### Screening crystals of space group P3m1 that contain carbon for a target elastic constant C13

This workflow searches 11 crystals of space group P3m1 that contain carbon for an elastic constant C13 of 47.16 GPa, accepting results within 5.00 GPa. Each candidate is calculated in turn with MACE-MPA-0 in MACE 0.3.16.

For reference, the table below lists the formation energy of every candidate, taken from earlier calculations.

| candidate | formation energy (eV/atom) |
|---|---|
| Ge11C | 0.218 |
| Al5Ga5As2C6 | 0.205 |
| Si20Sn3C | 0.123 |
| V7GeSnC7 | 0.080 |
| Ge5Pb2C | 0.537 |
| HfTa3C2O2 | -1.027 |
| TaW2CN2 | -0.342 |
| ZrHgCO | -0.557 |
| Ti2CrCN2 | -1.148 |
| TaRuCN | -0.168 |
| Si5PbC6 | 0.105 |

Earlier results for crystals of space group P3m1 that contain carbon show that those with a higher formation energy mostly have a lower elastic constant C13, and this guides the choice of the next candidate.

The search starts with Si5PbC6. Its elastic constant C13 comes out at 107.05 GPa.

As the value exceeds the target, a crystal with a higher formation energy is chosen next. This is Ge11C, at 0.218 eV/atom, and the result is 35.33 GPa.

From the last two results, a linear estimate places the target at about 0.199 eV/atom in formation energy. Among those left, Al5Ga5As2C6 is nearest, with 0.205 eV/atom, and returns 83.95 GPa.

After three runs, the workflow stops without finding a suitable crystal. The rule that guided the search, taken together with the values obtained, places the required formation energy between 0.205 eV/atom and 0.218 eV/atom. No untried candidate lies within that interval. The nearest value came from Ge11C, with 35.33 GPa.